We search 12 point defects in crystals that contain sulfur for a change in volume per atom of 0.81 %, within 0.10 %, and calculate the change in volume per atom for one candidate at a time with PBE+D3(BJ) in the unnamed code.

Earlier calculations give the distance to the site's neighbours of each candidate, as listed below.

```
candidate	crystal structure	defect	mean distance to neighbours (Å)
Mo4SeS7	Cm	14.3% Cl	2.5264
TaPt3Se6S2	Pm	N-doped, cell of 36 atoms	2.0800
Ti2SnS6	P-3m1	16.7% Bi	3.0414
In4TeSeS2	P3m1	As-doped, cell of 32 atoms	2.6093
TaMoS4	P-6m2	Br-doped, cell of 24 atoms	2.6559
Cu2TeS	P4mm	6.25% Sb	2.6718
Mo4Te3Se2S3	Cm	16.7% I	2.8211
In4Se3S	P3m1	I-doped, cell of 32 atoms	2.9781
HfSnSe2S2	P3m1	I-doped, cell of 24 atoms	2.9472
Nb2WMoS8	Pmm2	Ga-doped, cell of 48 atoms	2.4922
ZrTiSe2S2	P3m1	Br-doped, cell of 36 atoms	2.7870
Sn4Te3Se2S3	Pm	Cl-doped, cell of 24 atoms	2.8365
```

Earlier results show a trend for point defects in crystals that contain sulfur. When their distance to the site's neighbours is larger, their change in volume per atom is mostly larger as well, so I let this guide the choice.

The search opens with N-doped TaPt3Se6S2, which gives -0.67 %.

With the result below the target, we turn to a larger distance to the site's neighbours. The candidate Ga-doped Nb2WMoS8 has a distance to the site's neighbours of 2.4922 Å and gives 0.10 %.

We fit a straight line to the last two results and obtain a distance to the site's neighbours of about 2.8723 Å for the target. The closest remaining candidate, Cl-doped Sn4Te3Se2S3 with 2.8365 Å, gives 0.76 %.

The search stops here, after three runs, because this crystal meets the target closely enough.